**Which of the crystals of space group I-4 meets a target minimum direct gap**

Among 11 crystals of space group I-4, which one reaches a minimum direct gap of 0.600 eV, within 0.100 eV? Calculations with r2SCAN in VASP 6.6.1 go through them one at a time. For every candidate, the mean atomic mass is known in advance, as the table shows.

| candidate | mean atomic mass (u) |
|---|---|
| LiSiBSe4 | 51.67 |
| YScGa2N4 | 41.17 |
| InCdAgSiSe4 | 84.88 |
| Li2ZnSnS4 | 40.78 |
| VBO4 | 20.96 |
| CdCuAgSiTe4 | 102.79 |
| InCuGeSe4 | 80.98 |
| GeSnO4 | 42.56 |
| MgAg2SiTe4 | 97.32 |
| CaGa2Se4 | 70.77 |
| Ga2CuAuSe4 | 89.48 |

Previous results for crystals of space group I-4 point to a simple pattern. Where the mean atomic mass is higher, the minimum direct gap is mostly smaller, and the search follows that.

Candidate one is LiSiBSe4, and it gives 2.992 eV.

Too high, so the next pick has a higher mean atomic mass. That is CdCuAgSiTe4, at 102.79 u, and it comes out at 0.617 eV.

This crystal fits the target, and the search ends here.